We seek, among 11 crystals that contain phosphorus, a crystal whose mean nearest-neighbour distance is 1.717 Å, to within 0.040 Å. Candidates are calculated one after another with r2SCAN in the unnamed plane-wave code.

The table below lists the mean atomic masses of the candidates, which are already known.

```json
[
  {"candidate": "BiPO4", "structure": "I4_1/amd", "mean atomic mass (u)": 50.66},
  {"candidate": "Nb4As3P", "structure": "P1", "mean atomic mass (u)": 78.42},
  {"candidate": "ZrPdP2", "structure": "P4/nmm", "mean atomic mass (u)": 64.90},
  {"candidate": "VWPC", "structure": "R3m", "mean atomic mass (u)": 69.44},
  {"candidate": "InBAsP", "structure": "Pmm2", "mean atomic mass (u)": 57.88},
  {"candidate": "Cs2AuPI6", "structure": "P4/mmm", "mean atomic mass (u)": 125.52},
  {"candidate": "AlGa3SbAsP2", "structure": "Pm", "mean atomic mass (u)": 61.85},
  {"candidate": "AlIn3P3N", "structure": "Amm2", "mean atomic mass (u)": 59.80},
  {"candidate": "CuAg2PS4", "structure": "I-4", "mean atomic mass (u)": 54.81},
  {"candidate": "ScPO4", "structure": "I4_1/amd", "mean atomic mass (u)": 23.32},
  {"candidate": "In4SbAsP2", "structure": "Pm", "mean atomic mass (u)": 89.74}
]
```

For crystals that contain phosphorus, previous results link the two properties. A higher mean atomic mass usually comes with a larger mean nearest-neighbour distance. This guides the choice. The search starts with ZrPdP2. The result is 2.594 Å. The next candidate, BiPO4, has a lower mean atomic mass of 50.66 u, since the last result was too high. It gives 1.692 Å. This lies within the tolerance. This crystal is the one that was sought.